Finding a crystal with a given effective electron mass among crystals of space group P6_3/mmc

Among 8 crystals of space group P6_3/mmc, we looked for an effective electron mass of 0.277 mₑ, within 0.010 mₑ. The effective electron mass was computed with PBEsol in FLEUR for one candidate at a time. All structures were first relaxed with r2SCAN.

Earlier calculations give the band gap of every candidate. These values are listed below.

| candidate | band gap (eV) |
|---|---|
| K3Sb | 0.4 |
| BaPtS3 | 0.6 |
| AlInO3 | 2.3 |
| LiScO2 | 3.7 |
| YInCd2O5 | 1.0 |
| Zn2AlInO5 | 1.6 |
| Li3Sb | 0.5 |
| Na3Sb | 0.4 |

Among crystals of space group P6_3/mmc, a larger band gap mostly goes with a larger effective electron mass, according to earlier results. This trend guided the search. The first calculation, for Na3Sb, gives 0.063 mₑ. The value is too low. The next candidate, Zn2AlInO5, has a larger band gap of 1.6 eV and gives 0.248 mₑ. To raise the result, we chose AlInO3, whose band gap is larger (2.3 eV). This gives 0.268 mₑ. Its value matches 0.277 mₑ within the tolerance, so this crystal is the one we looked for.